## Searching among crystals that contain platinum for a given volume per atom

Among 14 crystals that contain platinum, we look for one with a volume per atom of 15.769 Å³, within 0.200 Å³. The volume per atom is calculated with PBE in VASP for one candidate after another. Each candidate's mean atomic mass is already available. The table below collects these values.

| candidate | structure | mean atomic mass (u) |
|---|---|---|
| NiPt2Ge | Pmn2_1 | 130 |
| Pt4SiGe | C2/m | 147 |
| CaLiZr2Pt12 | I4/mmm | 161 |
| MnCoNi5Pt | Pmmm | 75 |
| Ag3Pt | Cu3Au type | 130 |
| Co2Cu4PdPt | P4mm | 84 |
| PtIr3SiGe3 | Pm | 127 |
| Pt2Ir | Immm | 194 |
| Al4Ni2PtRu | R-3m | 65 |
| Fe3Ni4Pd4Pt | Pmm2 | 85 |
| Fe2PdPt | P4/mmm | 103 |
| AlPtIr | P3m1 | 138 |
| Fe3Ni7Pt2 | Pmmm | 81 |
| Co9PdPt2 | P4/mmm | 86 |

A useful guide comes from earlier results for crystals that contain platinum. Those with a higher mean atomic mass mostly have a larger volume per atom, so we pick candidates with this in mind.

1. The search opens with MnCoNi5Pt. Its volume per atom is 11.838 Å³.
2. The value lies below the target. Moving to a higher mean atomic mass, we calculate CaLiZr2Pt12, whose mean atomic mass is 161 u, and get 16.247 Å³.
3. The last two results, joined by a straight line, reach the target at a mean atomic mass of roughly 152 u. Pt4SiGe, with 147 u, is the nearest candidate left, and its result is 16.074 Å³.
4. A straight line through the last two results puts the target at a mean atomic mass of about 122 u. Among the crystals left, PtIr3SiGe3 comes nearest, with 127 u, and it gives 15.827 Å³.

The search is finished, since this crystal comes close enough to 15.769 Å³. It took four runs.